## The biaxial strain in the (001) plane at which Cu2ZnSnSe4 (I-42m) attains a chosen mean nearest-neighbour distance

For Cu2ZnSnSe4 (I-42m), we searched for the biaxial strain in the (001) plane that brings the mean nearest-neighbour distance to 2.3991 Å, allowing a deviation of 0.0009 Å, using LDA as implemented in CP2K 2026.2. Runs are available at -1.6, -0.8, 0, +0.8 and +1.6 % and at no other settings.

A first run at +0.8 % returns 2.4057 Å. The value so far is too high. Since stretching a crystal usually moves its atoms apart, the next run moved to -0.8 %, which gave 2.3966 Å. Following a straight line through the two most recent runs, we expect the target around -0.36 %. At 0 %, the nearest available setting, we obtain 2.4012 Å. No available setting meets the tolerance. The target of 2.3991 Å lies between the results for the neighbouring settings -0.8 % and 0 %, but neither is close enough. The nearer of the two is 0 %, at 2.4012 Å, and a straight line between the two results reaches the target at about -0.37 %.